## Finding the biaxial strain in the (0001) plane that gives a target density for Co3NiSi8 (R-3m)

Calculations with LDA in CP2K were used to find the biaxial strain in the (0001) plane at which the density of Co3NiSi8 (R-3m) is 5.246 g/cm³, within 0.009 g/cm³. There are no runs outside -3, -2, -1 and 0 %, so intermediate settings cannot be checked.

First run, at -2 %: 5.315 g/cm³.

The value so far is too high. Since stretching a crystal usually lowers its density, the next setting to try is -1 %, which gives 5.251 g/cm³.

That is within the tolerance of the target, so the search stops here after two runs.